Exercise: at which strain along [100] under uniaxial stress does the band gap of TaTlS3 (Pnma) reach 1.98 eV, within 0.01 eV? Calculations with PBE0@PBE in GPAW answer this. A separate method, r2SCAN, was used to relax the structures first. Runs are possible only at 0, +0.75, +1.5 and +2.25 %.

Run 1, at +1.5 %, gives 1.95 eV. The value is below the target, but one point gives no direction. A second run at 0 % gives 1.88 eV. The last two runs, joined by a straight line, meet the target at about +2.14 %. At +2.25 %, the nearest setting, the result is 1.98 eV. This is within the tolerance, and the search stops here, after three runs.